In this example we had 11 crystals that contain lithium and wanted to find one with a longitudinal speed of sound of 4.78 km/s, within 0.10 km/s. We calculated the longitudinal speed of sound with PBE in VASP 6.6.1, one candidate at a time. Before starting, we collected the mean nearest-neighbour distance of every candidate from earlier calculations, as shown in the following table.

| candidate | mean nearest-neighbour distance (Å) |
|---|---|
| Li2TaPO6 (R-3) | 1.80 |
| Li2LaAl (Heusler) | 3.02 |
| LiTa2AgO6 (Cmmm) | 2.10 |
| BaSrLiReO6 (F-43m) | 2.12 |
| NaLiBrCl (R3m) | 2.74 |
| LiCdPO4 (I-4) | 1.72 |
| LiAgCl2 (Pmn2_1) | 2.43 |
| Li2PbAsN (P4/mmm) | 2.31 |
| NaLi6BiO6 (R-3m) | 2.03 |
| LiPb (CsCl type) | 3.09 |
| LiAgH2 (Pmn2_1) | 1.86 |

We used a trend seen in earlier results for crystals that contain lithium: those with a larger mean nearest-neighbour distance mostly had a lower longitudinal speed of sound. This guided which candidate we picked.

The first candidate was LiPb, and its longitudinal speed of sound came out as 2.49 km/s.

We were below the target. Following the rule of thumb, we tried Li2PbAsN, whose mean nearest-neighbour distance of 2.31 Å is smaller. The result was 3.98 km/s.

The last two results defined a straight line, which met the target at a mean nearest-neighbour distance of about 1.89 Å. We chose LiAgH2 (1.86 Å) as the closest match and obtained 4.03 km/s.

The result was below the target. We therefore picked LiCdPO4, with a smaller mean nearest-neighbour distance of 1.72 Å, and got 4.83 km/s.

Since this matched the target of 4.78 km/s closely enough, we had found the crystal we wanted.